## Tuning the density of CsKH2F4 (I422) by biaxial strain in the (001) plane

I need the biaxial strain in the (001) plane at which CsKH2F4 (I422) has a density of 3.12 g/cm³, with a tolerance of 0.01 g/cm³. To find it I ran PBEsol calculations in GPAW at several settings. My runs are limited to 0, +0.8, +1.6 and +2.4 %.

My first setting was 0 %, which gives 3.22 g/cm³. It is known that stretching a crystal usually lowers its density. The value I have is too high, so I stepped to +1.6 % on the appropriate side and obtained 3.16 g/cm³.

A linear estimate from the last two points puts the target near +2.67 %. I ran the closest setting, +2.4 %, and got 3.12 g/cm³. This value is acceptable, and I stopped the search.